Which biaxial strain in the (001) plane gives SiC3 (P-4m2) a minimum direct gap of 1.55 eV, within 0.01 eV? Calculations with PBEsol in VASP will tell us. Here the choice is fixed in advance: a run is possible at 0, +1.5, +3 and +4.5 % and at no other setting.

We start at 0 % and get 1.63 eV. Look at where we started: an end of the range, and the value was already too high. Only one direction is left, so we go to +1.5 %, which gives 1.55 eV. Close enough to 1.55 eV, and the search ends after two runs.